Among 10 crystals that contain zirconium, a crystal is sought with a maximum zone-centre phonon frequency without LO shift of 682.10 cm⁻¹, within a tolerance of 20.00 cm⁻¹. The maximum zone-centre phonon frequency without LO shift of each candidate is calculated in turn with PET-OMat-S, using UPET. The following table lists the candidates together with their known mean atomic mass.

| candidate | mean atomic mass (u) |
|---|---|
| Zr3Hf2MoN6 (Cm) | 68 |
| ZrNbSi2 (Immm) | 60 |
| ZrHf3N4 (Pm-3m) | 85 |
| ZrSi5SnC5 (Cm) | 34 |
| Zr3HfO8 (Pmm2) | 48 |
| ZrCr3B2 (P6/mmm) | 45 |
| Zr2AgC (P6_3/mmc) | 76 |
| Sr2Zr2Bi3Cl3 (Amm2) | 109 |
| ZrHf2Ti2N5 (Imm2) | 61 |
| BaZrGa6 (P4/mmm) | 81 |

Earlier results for crystals that contain zirconium show that those with a higher mean atomic mass mostly have a lower maximum zone-centre phonon frequency without LO shift, and this guides the choice of candidates.

1. The first calculation, for ZrHf3N4, gives a maximum zone-centre phonon frequency without LO shift of 496.65 cm⁻¹.
2. The result lies below the target. A candidate with a lower mean atomic mass is therefore selected, namely Zr3Hf2MoN6, at 68 u, and its calculation yields 632.85 cm⁻¹.
3. A straight line through the preceding two results meets the target at a mean atomic mass of approximately 62 u. The candidate closest to this is ZrHf2Ti2N5, with 61 u, and it yields 547.56 cm⁻¹.
4. Contrary to the rule of thumb, the calculation for ZrHf2Ti2N5 moves the result away from the target, so factors other than the mean atomic mass must play a part. The search continues. Since the value falls short of the target, the next candidate should have a lower mean atomic mass. The choice falls on Zr3HfO8 (48 u), which gives 685.38 cm⁻¹.

With this value, the crystal meets the target of 682.10 cm⁻¹ and the search is complete after four runs.